Using tblite with GFN1-xTB, a series of runs for SiGe2Sn (P3m1) was made to locate the strain along [1-100] under uniaxial stress that gives a density of 4.70 g/cm³ to within 0.01 g/cm³. At -3, -1.5, 0, +1.5 and +3 %, and at no other setting, runs could be performed.

A value of 4.76 g/cm³ is obtained in the first run, at 0 %. It is known that stretching a crystal usually lowers its density. With the current value too high, +3 % is chosen next and yields 4.70 g/cm³. That is close enough to 4.70 g/cm³, and the search concludes after two runs.